Here the aim was a maximum zone-centre phonon frequency without LO shift of 344.59 cm⁻¹, within 20.00 cm⁻¹, among 12 crystals that contain tantalum. Each candidate was calculated in turn at the PET-MAD-S 1.6 level in UPET 0.3.1.

Earlier calculations provide the mean nearest-neighbour distance for every candidate, as given below.

| candidate | structure | mean nearest-neighbour distance (Å) |
|---|---|---|
| Ta2Nb2Mo2C3 | C2/m | 2.1525 |
| SrLi2Ta2S7 | I4/mmm | 2.4828 |
| Ta2Si3Ge | P4mm | 2.6654 |
| Ta3VO10 | Pm | 1.8676 |
| TaW3Si8 | C2/m | 2.6076 |
| TaNbP2 | P4/mmm | 2.5324 |
| Ta2Nb2CN3 | Cm | 2.1488 |
| TaNb6C7 | P-6m2 | 2.2694 |
| Ta2C | CdI2 type | 2.1926 |
| TaW2Mo2 | Cm | 2.7438 |
| TaNb3Bi4 | Pmm2 | 2.8696 |
| TaNb2P3 | I4/mmm | 2.4846 |

Earlier results for crystals that contain tantalum show that those with a larger mean nearest-neighbour distance mostly have a lower maximum zone-centre phonon frequency without LO shift, and this trend guided the choice of candidates. We began with Ta2C, whose maximum zone-centre phonon frequency without LO shift comes out as 607.98 cm⁻¹. With the value above the target, we turned to TaNbP2, whose mean nearest-neighbour distance is larger at 2.5324 Å, giving 334.50 cm⁻¹. Since its value matches the target of 344.59 cm⁻¹ within the tolerance, this crystal is the one that was looked for.